The task is to find, among 8 crystals of the WC type, one with a Young's modulus of 536 GPa, within 20 GPa. Candidates are calculated one by one with PBE in SIESTA.

Below are the candidates with their formation energy, taken from earlier calculations.

| candidate | formation energy (eV/atom) |
|---|---|
| WN | -0.27 |
| CuIr | 0.13 |
| WP | -0.39 |
| MoP | -0.67 |
| NbN | -1.36 |
| MgAl | 0.03 |
| TaCu | 0.26 |
| TaN | -1.35 |

Among crystals of the WC type, those with a higher formation energy mostly have a lower Young's modulus. We use this trend to choose the next candidate.

For the first candidate, MoP, the Young's modulus is 331 GPa.

Below target. We move to a lower formation energy and calculate NbN, at -1.36 eV/atom. This gives 532 GPa.

The result matches the target within the tolerance. The search ends with this crystal after two runs.